Calculations with PBE in VASP are used to find the biaxial strain in the (001) plane at which the in-plane stress of Ge (diamond) equals -0.63 GPa to within 0.10 GPa. The available settings are limited to -1, -0.5, +0.5 and +1 %, and no runs are possible in between.

Starting at +1 %, the result is 1.05 GPa. The result so far is too high, and more stretching needs more tensile stress. On that basis the search continues with -0.5 %, which returns -0.57 GPa. This agrees with the target within tolerance, which ends the search.